**Finding a given density among crystals that contain ruthenium**

Which of 15 crystals that contain ruthenium has a density of 18.230 g/cm³, within 0.300 g/cm³? The density is calculated with PET-OMat-S in UPET, one candidate at a time. For guidance, here is the known mean atomic mass of each candidate:

| candidate | mean atomic mass (u) |
|---|---|
| Al8CoNiPt2Ru4 (I4/mmm) | 70.5 |
| CoRh3Ru2 (P3m1) | 95.0 |
| Ru6W (I4/mmm) | 112.9 |
| KLaRu2O6 (P4/mmm) | 47.6 |
| NiIrRuSi6 (Imm2) | 57.8 |
| Nb3AlRu2 (P4/mmm) | 84.6 |
| Nb2CuRu (P4mm) | 87.6 |
| TaCoNiRu (Pmmm) | 99.9 |
| AlRuBi2O6 (Fm-3m) | 64.2 |
| TiTaNb2Ru8 (R3m) | 101.9 |
| Fe3RuN (C2) | 56.5 |
| FeRu3 (P6_3/mmc) | 89.8 |
| Ir5Ru3 (Amm2) | 158.0 |
| MnRu (WC type) | 78.0 |
| Al8Pt7Ru (Pm-3m) | 105.2 |

For crystals that contain ruthenium, mean atomic mass and density mostly rise together in earlier results. A higher mean atomic mass thus points to a higher density. This rule is limited to crystals that contain ruthenium. The first candidate is Al8CoNiPt2Ru4. Its density comes out at 8.716 g/cm³. The result is below the target, so we pick a crystal with a higher mean atomic mass. This is Ru6W, with 112.9 u. It yields 13.231 g/cm³. Since the result is too low, the next choice is Ir5Ru3, with a higher mean atomic mass of 158.0 u. The calculation gives 18.429 g/cm³. Its result lies within the tolerance of the target value, 18.230 g/cm³. This crystal is the one sought.